It was to be determined at which share of Au replaced by Ni the maximum zone-centre vibration frequency of AuSn (NiAs type) comes to 189.09 cm⁻¹ within 5.00 cm⁻¹. Calculations were performed with the unnamed plane-wave code at the r2SCAN level. No runs can be carried out except at 0, 16.7, 50, 83.3 and 100 %.

The starting point was 83.3 %, for which 253.30 cm⁻¹ was found. The first value lies above the target. To establish which way to proceed, a second run was carried out at 100 %. The result was 259.03 cm⁻¹.

The last step went in the wrong direction. The next run was therefore made on the other side, at 16.7 %, and gave 187.14 cm⁻¹. This lies within the tolerance, and the search is ended.